## Screening of single layers for a target minimum direct gap

The aim of this search is to identify, among 9 single layers, one whose minimum direct gap equals 1.57 eV to within 0.04 eV. Each candidate was calculated individually with VASP at the optB88-vdW level.

Earlier calculations provide the mean nearest-neighbour distance for every candidate. These values are collected in the following table.

```
candidate	mean nearest-neighbour distance (Å)
Sb2Te2Se	2.98
Sc2Te2Se	2.80
GeBiSbTe4	3.02
ZrS2	2.57
MoO2	2.04
HfSeS	2.60
SnBiSbTe4	3.11
GeSb2Te4	3.00
ZrAsBr	2.71
```

Earlier results for single layers show that those with a larger mean nearest-neighbour distance mostly have a smaller minimum direct gap, and this trend was used to guide the choice of candidates. The first candidate is GeBiSbTe4, for which the minimum direct gap comes out at 0.62 eV. Since the result is too low, a candidate with a smaller mean nearest-neighbour distance was selected, namely ZrS2 (2.57 Å), which gives 1.67 eV. Joining the last two points by a straight line suggests a mean nearest-neighbour distance of roughly 2.61 Å. We therefore calculated HfSeS (2.60 Å), the closest of those left, obtaining 1.59 eV. Its value matches the target of 1.57 eV within the tolerance, so this is the crystal being looked for.